### A crystal with the wanted band gap among crystals of space group Imm2 that contain germanium

To find a band gap of 1.2 eV within 0.1 eV among 13 crystals of space group Imm2 that contain germanium, we calculated the candidates one at a time with LAK in VASP 6.6.1. The mean nearest-neighbour distance of every candidate is already known from earlier calculations:

| candidate | mean nearest-neighbour distance (Å) |
|---|---|
| Ge5Sn | 2.54 |
| Si3Ge5Pb2 | 2.51 |
| Si2Ge | 2.38 |
| SiGeSn2O8 | 1.86 |
| Si3Ge5Sn2 | 2.49 |
| Si2Ge3Sn | 2.47 |
| Zr2SiGeO8 | 1.86 |
| Ge3Sn3Pb4 | 2.83 |
| SiGe5 | 2.46 |
| Si2GeSnC2 | 2.03 |
| Ti2SiGeO8 | 1.85 |
| Hf2SiGeO8 | 1.86 |
| HfSiGeSnO8 | 1.86 |

Among crystals of space group Imm2 that contain germanium, a larger mean nearest-neighbour distance has mostly gone with a smaller band gap in earlier results, and the search uses that as a guide.

A first calculation for Hf2SiGeO8 gives a band gap of 3.3 eV.

The result is above the target, so the next candidate should have a larger mean nearest-neighbour distance. Si2Ge, with 2.38 Å, comes out at 1.2 eV.

That fits, so the search stops with this crystal.